Here's a search for the biaxial strain in the (001) plane at which Li2O (antifluorite) has a minimum optical phonon frequency of 488 cm⁻¹ (tolerance 2 cm⁻¹). All runs are PBEsol, done in ABINIT 10.8.3. Keep in mind that runs are only possible at -3, -2, -1 and 0 %, so the answer has to be one of those settings.

Starting at 0 %, the result is 446 cm⁻¹. Since the first run used an extreme setting and its value was too low, the search can only move one way from there. The next run, with -1 %, gave 461 cm⁻¹.

The linear estimate from the last two runs is about -2.8 %. I used the nearest available setting, -3 %, and got 489 cm⁻¹. That sits within the tolerance of the target, so no further runs are needed. Total: three runs.